## The Debye temperature across crystals of three elements: looking for a given value

Among 9 crystals of three elements, one with a Debye temperature of 527 K is wanted. Results within 10 K count as a match. The Debye temperature comes from PET-OMat-S calculations in UPET, done for one candidate after another. The next table shows one value per candidate. It is the volume per atom, taken from earlier calculations.

```json
[
  {"candidate": "Ta3SiC4", "structure": "P-43m", "volume per atom (Å³)": 13.315},
  {"candidate": "In4NiCu7", "structure": "P-3m1", "volume per atom (Å³)": 14.967},
  {"candidate": "Hf7CN6", "structure": "R-3m", "volume per atom (Å³)": 11.790},
  {"candidate": "HfWN2", "structure": "P-3m1", "volume per atom (Å³)": 10.998},
  {"candidate": "FeRu6Sb", "structure": "P4/mmm", "volume per atom (Å³)": 14.223},
  {"candidate": "Cr3Mo3Sn2", "structure": "R32", "volume per atom (Å³)": 15.342},
  {"candidate": "InAlSb2", "structure": "R3m", "volume per atom (Å³)": 33.255},
  {"candidate": "VNiCu", "structure": "Imm2", "volume per atom (Å³)": 11.784},
  {"candidate": "Al2Co5Pt", "structure": "R-3m", "volume per atom (Å³)": 12.110}
]
```

Earlier results for crystals of three elements show a trend. Those with a larger volume per atom mostly have a lower Debye temperature. We use this to guide the choice.

The first crystal to be calculated is Cr3Mo3Sn2. It gives 359 K. This is too low. The next choice is HfWN2, which has a smaller volume per atom of 10.998 Å³. Its result is 522 K. With 522 K, HfWN2 is a match. In total, two runs were made.